## Finding a crystal with a set band gap among crystals of space group R3m

We searched 12 crystals of space group R3m for one with a band gap of 3.9 eV (within 0.1 eV). Candidates were calculated one after another with HSE03 in VASP 6.6.1. We did not relax the structures again. They had been relaxed earlier with PBE.

The candidates and their already known mean atomic masses were as follows.

\begin{tabular}{lr}
\hline
candidate & mean atomic mass (u) \\
\hline
AlBN2 & 16.45 \\
AlBSbAs & 58.62 \\
ZnSiN2 & 30.37 \\
Al2AsP & 39.96 \\
Si3Sn & 50.74 \\
ZnCdTe2 & 108.25 \\
AlInSbAs & 84.62 \\
AlIn3N4 & 53.43 \\
HgZnTe2 & 130.29 \\
HgPbTe2 & 165.75 \\
Al5As4P & 46.56 \\
Mg2Zn3Te4Se & 83.41 \\
\hline
\end{tabular}

Among crystals of space group R3m, a higher mean atomic mass had mostly gone with a smaller band gap in earlier results, and we chose candidates accordingly.

1. The first candidate was HgPbTe2, and its band gap came out as 0.6 eV.
2. Since the result was too low, we chose AlBN2, with a lower mean atomic mass (16.45 u). Its result was 3.9 eV.

The result was within the tolerance, and the search ended with this crystal.